Exercise: the share of Te replaced by Se that gives Zn4Cd2Te3S3 (Cm) a chosen formation energy

The formation energy of Zn4Cd2Te3S3 (Cm) is to reach -0.5816 eV/atom, within 0.0070 eV/atom, by a suitable choice of share of Te replaced by Se. Calculations with MACE-MPA-0 in MACE 0.3.16 find it. Runs are possible only at 0, 33.3, 66.7 and 100 %.

Run 1, at 100 %, gives -0.6966 eV/atom.

Since the first run sat at the end of the range and came out too low, the search can move in one direction only. Step: 33.3 %, giving -0.5804 eV/atom. This lies within the tolerance, so the search ends after two runs.